The aim of this search is to identify, among 10 crystals of space group P3m1 that contain arsenic, one whose maximum zone-centre phonon frequency without LO shift equals 239.33 cm⁻¹ to within 10.00 cm⁻¹. Each candidate was calculated individually with UPET at the PET-OMat-S level. The bulk modulus of each candidate, as known from earlier calculations, is listed in the table below.

| candidate | bulk modulus (GPa) |
|---|---|
| AlGa5As2P4 | 63 |
| In6AsP5 | 55 |
| CdGeAsN | 66 |
| Al3Bi2As | 45 |
| GaB2Sb2As | 74 |
| In2AsP | 52 |
| MgCdAsCl | 29 |
| Ga2InSbAs2 | 46 |
| AlGa4InAs6 | 57 |
| AlGaBAs3 | 75 |

The choice of the next candidate draws on earlier results for crystals of space group P3m1 that contain arsenic, in which a higher bulk modulus was mostly accompanied by a higher maximum zone-centre phonon frequency without LO shift.

Starting with AlGa4InAs6, the calculated maximum zone-centre phonon frequency without LO shift is 349.26 cm⁻¹.

Being above the target, this result points to a lower bulk modulus. Ga2InSbAs2, with 46 GPa, was therefore calculated next and gives 233.45 cm⁻¹.

This crystal is therefore the one sought, and the search ends here.